Search for a target band gap among crystals that contain gallium

Among 10 crystals that contain gallium, a crystal with a band gap of 0.78 eV, within 0.09 eV, was sought by calculating the band gap of one candidate after another with LDA in FLEUR. The underlying structures are those obtained from an earlier relaxation with PBE.

For all candidates, the mean atomic mass is known beforehand, as shown below.

\begin{tabular}{lrr}
\hline
candidate & structure & mean atomic mass (u) \\
\hline
GaInNi2Cu2 & P-6m2 & 72 \\
GaN & wurtzite & 42 \\
GaIn2P3 & I-4m2 & 65 \\
AlGaBiAs & Pmm2 & 95 \\
Al2GaN3 & P-3m1 & 28 \\
Ga3AlN4 & Pmc2\_1 & 37 \\
GaIn2As2P & P3m1 & 80 \\
AlGaIn2As3P & R3m & 73 \\
GaAl3N4 & P3m1 & 26 \\
Al2Ga & Immm & 41 \\
\hline
\end{tabular}

For crystals that contain gallium, earlier calculations indicate that the band gap is mostly smaller where the mean atomic mass is higher. The search made use of this.

1. The initial candidate, GaInNi2Cu2, has a calculated band gap of 0.00 eV.
2. Since the value falls short of the target, the next candidate is GaIn2P3, whose mean atomic mass is lower at 65 u. Its result is 0.41 eV.
3. As the value is below the target, GaN is chosen next for its lower mean atomic mass of 42 u, and it gives 1.71 eV.

The search ended without a match. Taken together, the results and the rule that guided the search place the sought crystal at a mean atomic mass between 42 u and 65 u, yet none of the remaining candidates falls within that interval. The closest value obtained was that of GaIn2P3, at 0.41 eV.